### Finding the biaxial strain in the (11-20) plane that gives MgHf2ZnO6 (R3) a chosen minimum direct gap

At which biaxial strain in the (11-20) plane does the minimum direct gap of MgHf2ZnO6 (R3) reach 4.938 eV, to within 0.005 eV? Calculations with r2SCAN in GPAW 26.7.0 answer this. No setting other than -0.5, 0, +0.5 and +1 % can be run.

Starting at -0.5 %, the value comes out at 4.994 eV. The first run used the setting at one end of the range, and its value was too high. Only settings on one side remain, so 0 % is next. It gives 4.981 eV. Still short of the target, so the search continues in the same direction to +0.5 %, giving 4.940 eV. This lies close enough to the target of 4.938 eV, and the search stops after three runs.